### Tuning the volume per atom of W4Si3Ge5 (Imm2) by pressure

This study addressed the pressure required for a volume per atom of 13.471 Å³ in W4Si3Ge5 (Imm2), within 0.040 Å³. The volume per atom was calculated with PBEsol using the unnamed plane-wave code. Only the settings 0, 5, 10 and 15 GPa were available for the calculations.

The starting point was 0 GPa, with a result of 14.325 Å³.

The result was too high, so the next setting was taken on the side indicated by the relation that pressure lowers the volume per atom. 5 GPa was then calculated, giving 13.998 Å³.

A linear estimate based on the last two runs gave about 13.1 GPa, and the next calculation was made at the nearest setting, 15 GPa. It gave 13.446 Å³.

This value fell within the tolerance, so the search was concluded after three runs.